This search looked for a crystal among 12 crystals of space group Pc with a band gap of 2.718 eV, within 0.100 eV. The band gap was computed one candidate at a time, with r2SCAN in VASP. The following table gives the mean nearest-neighbour distance of the candidates, which had been calculated earlier.

| candidate | mean nearest-neighbour distance (Å) |
|---|---|
| SnPbTeSe | 2.917 |
| Ti2SiGe3 | 2.580 |
| Na2AlGaTe4 | 2.740 |
| NaIn2AgSe4 | 2.629 |
| Zn2SiGeN4 | 1.830 |
| ZnCdSiGeO6 | 1.876 |
| Ga4SnSe7 | 2.428 |
| Li2AlGaSe4 | 2.436 |
| Na2MgSiO4 | 1.834 |
| Li2ZnSnS4 | 2.368 |
| ScIn3N4 | 2.134 |
| TaNbAsP | 2.557 |

Since earlier results for crystals of space group Pc mostly paired a larger mean nearest-neighbour distance with a smaller band gap, this was used to decide which candidate to try.

The search began with Na2MgSiO4. Its band gap came out as 4.597 eV.

To bring the value down, a candidate with a larger mean nearest-neighbour distance was needed. The choice was Li2ZnSnS4, at 2.368 Å, and its result was 2.766 eV.

The result was within the tolerance, so this crystal was the one looked for.